The target is a band gap of 5.705 eV for NaCaAsO4 (Pnma), within 0.009 eV. The setting to vary is the biaxial strain in the (001) plane. Each run uses B3LYP in the unnamed code. The crystal structures were relaxed beforehand with a different method, PBE. Runs are possible only at 0, +1.5, +3 and +4.5 %.

At +3 %, the first run gives 5.613 eV. Too low, and one run gives no direction. A second run follows at 0 %. It gives 5.711 eV.

This meets the target 5.705 eV. No further runs are needed. Between the runs, the value would be exactly 5.705 eV at about +0.18 %.